Calculations with PBEsol in SIESTA 5.4.2 were used to find the pressure giving HfW2N3 (P2/m) a lattice parameter b of 3.0596 Å, within 0.0050 Å. Only the settings 0, 2.5, 5 and 10 GPa were available for the runs.

The search began at 0 GPa, which gave 3.0691 Å. The value so far was too high. Since pressure usually shortens the lattice parameters, the next run used 5 GPa, which gave 3.0404 Å. A linear estimate from the last two runs put the target at about 1.7 GPa. The run was made at 2.5 GPa, the nearest available, and gave 3.0573 Å. With this the target was reached within the tolerance. The search took three runs in total.